# Tuning the band gap of CdSe (wurtzite) by shear strain between [0001] and [11-20]

This workflow looks for the shear strain between [0001] and [11-20] that brings the band gap of CdSe (wurtzite) to 1.82 eV, allowing a deviation of 0.01 eV, and answers the question with DD-r2SCANH calculations in VASP. These calculations start from structures relaxed in a preceding step with HSE06. Runs are possible only at the following settings: 0, +2.25, +4.5 and +6.75 %.

The search begins at +2.25 %, where the calculation gives 1.89 eV. The value lies above the target. Since one run alone does not reveal the direction, a second run is made at +4.5 %, which gives 1.85 eV. Drawing a straight line through the two most recent results puts the target near +6.2 %, so the next run uses the closest available setting, +6.75 %, and obtains 1.80 eV. Between +4.5 % and +6.75 %, two neighbouring settings, the result crosses the target of 1.82 eV, although neither run lands within the tolerance. The workflow reports +6.75 % as the closest, with 1.80 eV, and notes that interpolating linearly between the two results gives about +5.8 %.